Searching crystals of space group Cm that contain oxygen for a chosen effective electron mass

Among 12 crystals of space group Cm that contain oxygen, one was sought with an effective electron mass of 0.265 mₑ, within 0.008 mₑ. The PBE+D3(BJ) calculations, run in CP2K, took one candidate at a time. The calculations started from structures that had already been relaxed with PBEsol. For each candidate, the band gap was known from previous calculations. These values are collected in the following table.

```
candidate   band gap (eV)
In2SiGeO7           2.472
MgZn4O5             1.134
Al2GaInO6           2.838
MgZnO2              1.867
MgZn3CdO5           0.789
MgZnCd3O5           0.301
AlInO3              2.055
Ga3InO6             1.686
Mg2Al3GaO8          3.409
MgZn2Cd2O5          0.518
MgZn2CdO4           0.889
ZnAl4CdO8           2.058
```

Previous calculations on crystals of space group Cm that contain oxygen had shown a tendency for the effective electron mass to be larger when the band gap was larger. That tendency guided which candidate came next.

First came MgZnCd3O5, and its effective electron mass turned out to be 0.092 mₑ.

That was too low, so the next candidate had a larger band gap: In2SiGeO7, with 2.472 eV. It gave 0.297 mₑ.

According to a linear estimate, the target corresponded to a band gap of about 2.133 eV. The best match left was ZnAl4CdO8, at 2.058 eV, giving 0.352 mₑ.

The result for ZnAl4CdO8 moved away from the target, against the rule of thumb, so the band gap was not all that counted. The search went on. With the result too high, the next pick was MgZn4O5, whose band gap was smaller at 1.134 eV. It gave 0.194 mₑ.

A straight line through the last two results put the target at a band gap of about 1.549 eV. Of the remaining candidates, Ga3InO6 came nearest, with 1.686 eV, and it gave 0.219 mₑ.

Too low, and the search moved to a larger band gap, choosing AlInO3 (2.055 eV), which gave 0.263 mₑ.

The match was close enough to 0.265 mₑ, and the search among the crystals ended with this one.